We look for a crystal among 11 films that contain arsenic whose ionisation energy is 5.083 eV, to within 0.020 eV. Each candidate is calculated in turn, using PBE in VASP 6.6.1. For each candidate, the band gap is already available from earlier calculations. These values are collected in the following table.

<table>
<tr><th>candidate</th><th>crystal structure</th><th>film</th><th>band gap (eV)</th></tr>
<tr><td>AlGa2As2P(11-20)</td><td>P3m1</td><td>8.0 Å</td><td>1.17</td></tr>
<tr><td>Ga2AsP(100)</td><td>C2/m</td><td>6.6 Å</td><td>1.53</td></tr>
<tr><td>Mg2Sn2BiAs3(11-20)</td><td>–</td><td>9 Å, Bi at the surface</td><td>0.34</td></tr>
<tr><td>In2SbAs(11-20)</td><td>P3m1</td><td>6.8 Å</td><td>0.77</td></tr>
<tr><td>Al2AsP(010)</td><td>Cm</td><td>4.0 Å</td><td>2.09</td></tr>
<tr><td>Zn2As3I(001)</td><td>C2/c</td><td>3.9 Å</td><td>1.08</td></tr>
<tr><td>Al5AsP4(100)</td><td>I-4</td><td>8.8 Å</td><td>0.62</td></tr>
<tr><td>Al4BiSbAs2(11-20)</td><td>R3m</td><td>4.3 Å</td><td>1.62</td></tr>
<tr><td>Al2In3As4P(11-20)</td><td>R3m</td><td>8.4 Å</td><td>1.18</td></tr>
<tr><td>In5As2P3(100)</td><td>Imm2</td><td>8.6 Å</td><td>1.04</td></tr>
<tr><td>Ga3SbAsP(11-20)</td><td>P3m1</td><td>6.2 Å</td><td>0.35</td></tr>
</table>

Earlier results for films that contain arsenic show that those with a larger band gap mostly have a higher ionisation energy. This trend guides the choice of candidates.

The search begins with Al4BiSbAs2(11-20), which gives an ionisation energy of 5.213 eV. Too high, so we move to a smaller band gap. The candidate is Ga2AsP(100), at 1.53 eV. The calculation yields 5.403 eV. Ga2AsP(100) does not follow the rule of thumb. Its result lies further from the target, so other factors besides band gap matter. Since the result is too high, the next candidate should have a smaller band gap. We take In5As2P3(100) (1.04 eV) and get 5.085 eV. The tolerance is met by this crystal. The search took three runs in total.